**Crystals of space group Fmmm that contain sulfur screened by volume per atom**

The target was a volume per atom of 26.64 Å³, within 0.30 Å³, among 8 crystals of space group Fmmm that contain sulfur. Each candidate was calculated separately with PET-MAD-S 1.6 in UPET.

The known values of mean atomic mass for the candidates were:

```json
[
  {"candidate": "Al2TeS", "mean atomic mass (u)": 53.41},
  {"candidate": "Hg2TeS", "mean atomic mass (u)": 140.21},
  {"candidate": "Ga2TeS", "mean atomic mass (u)": 74.78},
  {"candidate": "In2TeS", "mean atomic mass (u)": 97.32},
  {"candidate": "Cs2Pt3S4", "mean atomic mass (u)": 108.81},
  {"candidate": "Mg2SeS", "mean atomic mass (u)": 39.91},
  {"candidate": "Cs2Pd2PtS4", "mean atomic mass (u)": 89.11},
  {"candidate": "W2S3O3", "mean atomic mass (u)": 63.98}
]
```

The choice of candidates followed earlier results for crystals of space group Fmmm that contain sulfur, in which a higher mean atomic mass mostly came with a larger volume per atom.

1. The search started with Ga2TeS, for which the result was 25.64 Å³.
2. The result fell short of the target, and In2TeS, whose mean atomic mass was 97.32 u, was chosen for its higher mean atomic mass. It gave 29.99 Å³.
3. From the last two results, a straight line gave a mean atomic mass of roughly 79.96 u for the target. Cs2Pd2PtS4, with 89.11 u, was nearest among those left and gave 27.21 Å³.

The search ended without a match. From the results so far and the rule that guided the search, the wanted crystal was expected to have a mean atomic mass between 74.78 u and 89.11 u, but none of the untried candidates fell in that range. The closest result was that of Cs2Pd2PtS4, at 27.21 Å³.